The task is to find the biaxial strain in the (0001) plane that brings the volume per atom of GaInSbP (P3m1) to 28.70 Å³, within 0.10 Å³. Each run is a calculation with PBE in VASP. The allowed settings are -2.4, -1.2, 0, +1.2 and +2.4 %, and no others.

Start with a run at +2.4 %. This gives 29.24 Å³.

The value so far is too high. We know that stretching a crystal usually gives it more volume. This tells us which side to search. The next setting is +1.2 %, and it gives 28.69 Å³.

This is within the tolerance. The search ends here.

Interpolation between the calculated points gives about +1.22 % for exactly 28.70 Å³.